Screening crystals of space group R3 that contain oxygen for one particular minimum direct gap

Among 9 crystals of space group R3 that contain oxygen, we look for a minimum direct gap of 4.24 eV, within 0.10 eV. Calculations with PBEsol in SIESTA 5.4.2 handle one candidate at a time.

The following table shows the volume per atom of each candidate. These values come from earlier calculations.

```
candidate  volume per atom (Å³)
MgZnSn2O6                  11.6
MgHf2ZnO6                  11.4
LiAlSn2O6                  10.8
LuAl2GaO6                  10.0
ScAl2GaO6                   9.7
Sc2GaInO6                  11.5
Li2ZrMoO6                  10.7
Cd2WGeO6                   13.4
LiHf2BiO6                  12.8
```

Earlier results for crystals of space group R3 that contain oxygen show a pattern. Those with a larger volume per atom mostly have a smaller minimum direct gap. That helps steer the search.

The search opens with MgZnSn2O6. Its minimum direct gap is 1.83 eV. The result is too low. The next pick is LuAl2GaO6, with a smaller volume per atom of 10.0 Å³. It returns 4.16 eV. This crystal is the one the search was looking for.